The biaxial strain in the (100) plane is sought at which NbAs (I4_1md) has a mean nearest-neighbour distance of 2.582 Å, to within 0.002 Å. The mean nearest-neighbour distance is calculated with PBEsol using the unnamed plane-wave code. Runs can be performed at -2.4, -1.2, 0, +1.2 and +2.4 %, and at no other setting.

Starting at +1.2 %, the calculation returns 2.613 Å. It is known that stretching a crystal usually moves its atoms apart. As the value was too high, the search moved to 0 %, and the result was 2.603 Å. A straight line through the last two runs reaches the target at about -2.5 %. The nearest available setting is -2.4 %, which gives 2.582 Å. This is within the tolerance, and the search was stopped after three runs.